A formation energy of −1.3343 eV/atom, within 0.0700 eV/atom, is the target for a search among 14 crystals that contain bismuth. The calculations use TPSS in VASP 6.6.1, one candidate after another.

The table lists the known mean atomic mass of every candidate.

```
candidate,mean atomic mass (u)
InIrBi (half-Heusler),172.0
CuBiF4 (R-3m),58.1
ScPb2BiO6 (Amm2),76.4
Ba2TaBiO6 (Fm-3m),76.1
LiBi (CsCl type),108.0
LiBi (P4/mmm),108.0
CsRbAgBiCl6 (F-43m),74.8
KBi2 (cubic Laves),152.4
AlBiAsP (P3m1),85.5
BiSb (R3m),165.4
BiSb (zinc blende),165.4
Bi2Sb2Te5Se (Pm),137.8
BiSb (rock salt),165.4
KBiS2 (R-3m),78.0
```

Among crystals that contain bismuth, a higher mean atomic mass has mostly gone with a higher formation energy in earlier results, and the search uses this as a guide.

For the first candidate, LiBi (CsCl type), the formation energy comes out as −0.4043 eV/atom. Too high, so the search moves to a lower mean atomic mass. The choice is CuBiF4, with 58.1 u, which gives −1.7634 eV/atom. A straight line through the two latest results gives about 73.9 u for the mean atomic mass. The nearest candidate left, CsRbAgBiCl6 at 74.8 u, gives −1.3502 eV/atom. Its result meets the target of −1.3343 eV/atom within the tolerance, and the search among the crystals ends.